Target: mean nearest-neighbour distance of BaCaMg2Zn2 (Amm2) equal to 3.06 Å ± 0.01 Å, varying the share of Mg replaced by Li. Method: SevenNet-0, run in SevenNet 0.13.0. Only the settings 0, 25, 50, 75 and 100 % can be computed.

Starting at 75 %, the result is 3.01 Å.

Too low. With one point the direction is undetermined, so the next run is at 100 %: 3.00 Å.

The value moved away from the target. The setting is therefore changed in the opposite direction, to 50 %, giving 3.02 Å.

Since the value approached the target without reaching it, the setting is moved further, to 25 %, giving 3.06 Å.

The tolerance is met, and no further runs are needed. The search took four runs.